Which of 11 crystals of space group P4/mmm had a longitudinal speed of sound of 3.39 km/s, within 0.10 km/s? To find out, we calculated the longitudinal speed of sound of one candidate at a time, using PBE in VASP.

Earlier calculations had given us the volume per atom for each candidate. The table below lists them.

| candidate | volume per atom (Å³) |
|---|---|
| Ba2ScTaO6 | 14.4 |
| Sr2AsH | 26.7 |
| MnCdTe2 | 26.8 |
| TaNb2AlW4 | 16.8 |
| Ba2ZrPbO6 | 15.8 |
| CsCaIBr2 | 41.7 |
| TiPbSeO2 | 16.9 |
| SrZrAl2O6 | 10.3 |
| PdRu | 14.5 |
| HfWO4 | 10.5 |
| TiAlCu2 | 14.1 |

Among crystals of space group P4/mmm, a larger volume per atom had mostly gone together with a lower longitudinal speed of sound in earlier results. This pattern helped us decide which candidate to try.

1. We started with Ba2ScTaO6. Its longitudinal speed of sound was 6.22 km/s.
2. This was too high, so next we chose a crystal with a larger volume per atom: MnCdTe2, whose volume per atom is 26.8 Å³. It gave 3.50 km/s.
3. The result was above the target. We therefore picked CsCaIBr2, with a larger volume per atom of 41.7 Å³, and got 2.88 km/s.

This search did not find a crystal, and it is worth seeing why it stopped. The results so far, read through the search rule, placed the wanted volume per atom between 26.8 Å³ and 41.7 Å³, and no untried candidate lay in that range. The closest one was MnCdTe2, with 3.50 km/s. In total the search took three runs.